Which of 9 crystals that contain platinum has a mean nearest-neighbour distance of 2.47 Å, to within 0.02 Å? To answer this, the mean nearest-neighbour distance is calculated for individual candidates in turn, using PET-MAD-S 1.6 in UPET. Each candidate is listed below together with its known mean atomic mass.

```
candidate,structure,mean atomic mass (u)
Co2Pt2Si3Ge,Pm,83.1
PtGe,P2_13,133.9
Pt4GeSn,P-6m2,161.9
AuPtSnBi,P3m1,179.9
K2PtC2,P-3m1,59.5
PdPt,P4/mmm,150.8
Pt8Si5Ge3,Pm,119.9
PtReTe2S2,Imm2,116.8
BaInPt,P-6m2,149.1
```

The selection relies on a trend seen in earlier results for crystals that contain platinum: those with a higher mean atomic mass mostly have a larger mean nearest-neighbour distance. For Co2Pt2Si3Ge, the first candidate, the calculated mean nearest-neighbour distance is 2.35 Å. To raise the result, the next crystal has a higher mean atomic mass: PtReTe2S2, at 116.8 u. Its calculation gives 2.47 Å. This crystal matches the target of 2.47 Å within the tolerance. The search ends after two runs.